### A screen of crystals that contain indium for a chosen formation energy

We screened 9 crystals that contain indium for a formation energy of -0.2638 eV/atom, within 0.0400 eV/atom, by calculating one candidate at a time with PBEsol in VASP 6.6.1. The mean nearest-neighbour distance of each candidate, known from earlier calculations, is listed below.

```
candidate      structure  mean nearest-neighbour distance (Å)
CsRbInAgI6         F-43m                                3.163
GaIn3S4            I-42m                                2.541
AlIn5As4N2          Pmm2                                2.290
ScAl2InN4           Ama2                                1.945
In2O3            P-42_1c                                2.077
InCuAu      half-Heusler                                2.672
SrIn2Ag           P4/mmm                                3.082
Y3AlInN5            Imm2                                2.280
AlGa2InP4          P-4m2                                2.387
```

Previous results on crystals that contain indium showed the mean nearest-neighbour distance and the formation energy mostly rising together, those with a larger mean nearest-neighbour distance having a higher formation energy. This guided the search. We began with In2O3, which gave -1.4694 eV/atom. The result fell short of the target, so a candidate with a larger mean nearest-neighbour distance was calculated next. For SrIn2Ag, with 3.082 Å, the result was -0.2630 eV/atom. The search among crystals ended here, as this candidate matched the target within the tolerance.